The aim is to find the share of Te replaced by Se at which GeSn2Te4 (C2/m) has a lattice parameter c of 6.8476 Å, within 0.0200 Å. The runs use HISS+SOC in the unnamed plane-wave code. Calculations are available only at 0, 25, 50 and 100 %.

At 25 %, the first result is 7.3163 Å. This is too high. One run does not show which way to go. A second run is made at 0 %. It gives 7.3545 Å.

The last step went the wrong way. The next run is at 50 %, on the other side. It gives 7.0557 Å. The last two runs define a straight line. It meets the target at about 85 %. The next run is at 100 %, the nearest setting. The result is 6.8610 Å. This is close enough to the target. The search took four runs in all.